The question is which of 8 crystals of space group P31m that contain selenium reaches a static permittivity of 9.04, within 0.06. I compute the candidates one by one with PBEsol in VASP. Earlier calculations provide the band gap for each candidate, as follows.

| candidate | band gap (eV) |
|---|---|
| Mg6TeSe5 | 2.40 |
| Mg3Zn2CdSe6 | 1.49 |
| Mg6SeS5 | 3.14 |
| Mg6Te5Se | 2.27 |
| Mg3Zn2CdSe3S3 | 1.73 |
| Mg3ZnCd2Se3S3 | 1.55 |
| Mg3Zn3TeSe5 | 1.63 |
| Zn6Se5S | 1.39 |

Earlier results for crystals of space group P31m that contain selenium show that those with a larger band gap mostly have a lower static permittivity. I used this to choose among the candidates.

Starting with Mg6TeSe5, I obtain a static permittivity of 7.53. Since the value is below the target, I choose Zn6Se5S, whose band gap is smaller at 1.39 eV. Its result is 9.85. A linear estimate from the last two results points to a band gap near 1.74 eV. The closest remaining candidate is Mg3Zn2CdSe3S3, at 1.73 eV, which gives 8.47. Drawing a straight line through the last two results, I expect the target at a band gap of about 1.59 eV. Mg3Zn3TeSe5, with 1.63 eV, is nearest and gives 9.02. So this crystal is the one I was looking for, found after four runs.